# Finding the biaxial strain in the (0001) plane at which ZnInNiBi (P3m1) reaches a target Fermi velocity

For ZnInNiBi (P3m1), the aim is to find the biaxial strain in the (0001) plane at which the Fermi velocity comes to 8.181 ×10⁵ m/s, within 0.007 ×10⁵ m/s, using LDA calculations in CP2K. Within this work, runs are possible at 0, +0.5, +1 and +1.5 % and at no other settings.

First, 0 % is tried, giving 8.262 ×10⁵ m/s. A value that is too high at an end of the range leaves just one direction to go. So the search moves to +0.5 %. This run gives 8.228 ×10⁵ m/s. From a straight line through the last two points, about +1.19 % should reach the target. Running at the nearest setting, +1 %, gives 8.186 ×10⁵ m/s. Here the tolerance is met, and the search stops after three runs in total.

The complete set of runs, arranged in the order in which they were made, is given in the table that follows.

```
strain (%)  mean Fermi velocity (×10⁵ m/s)
0                                    8.262
0.5                                  8.228
1                                    8.186
```